The task: find, among 14 crystals that contain silicon, a crystal whose maximum lasting d-shell moment is 0.29 μB, within 0.01 μB. Each candidate gets its own PBEsol+DMFT calculation in w2dynamics 1.1.5 on the bands of Quantum ESPRESSO 7.5. The structures come from an earlier relaxation with r2SCAN. The DMFT results are for the paramagnetic state at 600 K. From earlier calculations, each candidate has the following maximum instantaneous d-shell moment:

\begin{tabular}{lr}
\hline
candidate & max. instantaneous moment of a d shell (μB) \\
\hline
Hf5TiSi4 (P4/m) & 1.64 \\
Ta3NbSi2 (Fmm2) & 1.72 \\
Fe4Co2SiGe (P-4m2) & 2.70 \\
ZrTaMoSi6 (P2) & 1.72 \\
NiIrSi2 (Pmc2\_1) & 0.98 \\
MoSi2 (P6\_222) & 1.68 \\
ZrRu2Si2 (I4/mmm) & 1.42 \\
Ni2Pt2SiGe (P4mm) & 0.96 \\
NbV2WSi4 (Pmm2) & 1.91 \\
ZrTiSi2Ge2 (F222) & 1.62 \\
HfTi2WSi4 (Pmm2) & 1.65 \\
NiPd2RuSi4 (Pm) & 1.42 \\
Mo2Si (P-62m) & 1.76 \\
Ni3IrSi8 (Pm-3m) & 0.97 \\
\hline
\end{tabular}

The choice follows a trend seen in earlier results for crystals that contain silicon. Those with a larger maximum instantaneous d-shell moment mostly have a larger maximum lasting d-shell moment.

Our first choice, ZrRu2Si2, yields 0.02 μB.

Since the value lies below the target, we move to a larger maximum instantaneous d-shell moment and take ZrTiSi2Ge2, at 1.62 μB. It yields 0.08 μB.

The value is too low. Next comes Ta3NbSi2, whose maximum instantaneous d-shell moment of 1.72 μB is larger, and it gives 0.08 μB.

We need a higher value, so we choose NbV2WSi4, with a larger maximum instantaneous d-shell moment of 1.91 μB. Its result is 0.29 μB.

That value matches the target, 0.29 μB, and the search ends after four runs.